The aim is to find the pressure at which the density of ZrTi6TaSi8 (Pmm2) reaches 5.94 g/cm³, to within 0.02 g/cm³. This is answered with PBEsol calculations in VASP 6.6.1. Only the settings 0, 4, 8 and 12 GPa are available for these runs.

At 0 GPa, the starting point, the result is 5.52 g/cm³.

It is known that pressure raises the density. With the present value too low, the search therefore moves to 4 GPa, which returns 5.68 g/cm³.

A straight line through the last two runs reaches the target at about 10.5 GPa. The nearest available setting is 12 GPa, which gives 5.95 g/cm³.

This is within tolerance of the target, so the search ends here.